### A search among crystals that contain zirconium for a chosen volume per atom

Among 11 crystals that contain zirconium, I wanted to find one with a volume per atom of 10.3 Å³, allowing 0.2 Å³. Rather than calculating all of them, I computed the volume per atom with r2SCAN in VASP 6.6.1 for one candidate after another. I list here the mean atomic mass of the candidates, a quantity already available for all of them.

| candidate | structure | mean atomic mass (u) |
|---|---|---|
| ZrVPd2Si4 | Pmmm | 58 |
| BaZrNi2Sb2 | R3m | 98 |
| ZrNiRuSi2 | I-4m2 | 61 |
| ZrHf2Pb3O9 | Amm2 | 81 |
| ZrHfPb2O6 | P4mm | 78 |
| ZrHfTi2N4 | Cmmm | 53 |
| ZrGe3O8 | C2/m | 36 |
| ZrTiN2 | Cm | 42 |
| ZrNF | half-Heusler | 41 |
| ZrWSi2Ge2 | C2 | 79 |
| Zr4TiC2N3 | I4/mmm | 48 |

Earlier results for crystals that contain zirconium show that those with a higher mean atomic mass mostly have a larger volume per atom. I use this to guide the choice of the next candidate.

1. The search starts with BaZrNi2Sb2. Its volume per atom is 23.7 Å³.
2. This is too high, so I turned to a crystal with a lower mean atomic mass: ZrNF, whose mean atomic mass is 41 u. It gives 11.6 Å³.
3. Since the value exceeds the target, the next candidate should have a lower mean atomic mass. I chose ZrGe3O8 (36 u) and obtained 10.2 Å³.

That matches the target of 10.3 Å³, and the search among the crystals is complete.